At what biaxial strain in the (001) plane does the density of Cd2SeS (P-4m2) come to 5.13 g/cm³, within 0.01 g/cm³? To find out, we ran PBE calculations in VASP at several settings. Because runs can only be done at -3.6, -2.4, -1.2 and 0 %, the question has to be settled at one of these settings.

The first run, at 0 %, gives 5.00 g/cm³.

Our current value is too low. Physics points the way here: stretching a crystal usually lowers its density. Following that, we moved to -1.2 % and obtained 5.04 g/cm³.

A linear estimate based on the last two runs suggests about -3.9 %, so the next run is at -3.6 %, which comes out at 5.13 g/cm³.

That meets the target: at -3.6 % the value is 5.13 g/cm³, after three runs in total.